**Crystals with the wurtzite structure screened for a target minimum direct gap**

A crystal with a minimum direct gap of 3.349 eV (tolerance 0.200 eV) is sought among 12 crystals with the wurtzite structure. Each candidate is calculated in turn, using PBE in CP2K. Relaxation of the structures had been done with PBEsol in advance. Known mean atomic masses of the candidates:

```
candidate,mean atomic mass (u)
ZnS,49
BN,12
CdS,72
ZnO,41
MgO,20
CuCl,49
GaAs,72
LiBr,43
GaP,50
BP,21
ZnSe,72
GaN,42
```

The selection was guided by earlier results for crystals with the wurtzite structure, according to which those with a higher mean atomic mass mostly have a smaller minimum direct gap.

The first candidate is GaN. Its minimum direct gap comes out as 1.905 eV. Since the result is too low, BP follows, its mean atomic mass being lower at 21 u. It gives 2.775 eV. This is too low, so a crystal with a lower mean atomic mass is taken next: BN, with 12 u. It gives 8.315 eV. The target corresponds, by a straight line through the two latest results, to a mean atomic mass of about 20 u. MgO is closest at 20 u. It gives 3.264 eV. The crystal sought is therefore this one. No further candidates were examined.